# Determination of the biaxial strain in the (0001) plane at which SiH (P-3m1) attains a given minimum direct gap

For SiH (P-3m1), the minimum direct gap depends on the biaxial strain in the (0001) plane. The aim is to find the setting that gives 2.551 eV within a tolerance of 0.009 eV, and r2SCAN+D3(BJ) calculations in GPAW are used for this. It is assumed that runs are possible at -3, -2, -1 and 0 % and at no other settings.

The first run, at 0 %, gives 2.373 eV. The first run was made at the extreme setting, and the value obtained is too low. Only settings on one side remain, so -1 % is taken next. It gives 2.448 eV. A straight-line estimate from the last two runs gives approximately -2.4 %. The nearest possible setting, -2 %, is taken, and a value of 2.508 eV results. Drawing a straight line through the two most recent results places the target at about -2.7 %. The calculation is carried out at -3 %, the setting closest to this, giving 2.555 eV. At -3 %, a value of 2.555 eV is found, which meets the target. The search is therefore complete.

The runs are collected in the following table, in the order in which they were made.

| strain (%) | minimum direct gap (eV) |
|---|---|
| 0 | 2.373 |
| -1 | 2.448 |
| -2 | 2.508 |
| -3 | 2.555 |